The question considered is which share of Pb replaced by Ge brings the longitudinal speed of sound of PbSe (rock salt) to 3.9 km/s, with a tolerance of 0.1 km/s. It is answered by PET-OMAD-S calculations in UPET 0.3.1. Results exist for the settings 0, 25, 50, 75 and 100 % only. Intermediate settings were not computed.

A first calculation at 0 % gives 3.0 km/s. A value that is too low at the outermost setting leaves only one direction open. This was the outcome of the first run, and the search continued with 25 %, which gave 3.2 km/s.

The direction was correct, but the target was not yet reached. At 75 %, the result is 3.9 km/s. As the result falls within the tolerance, the search is complete.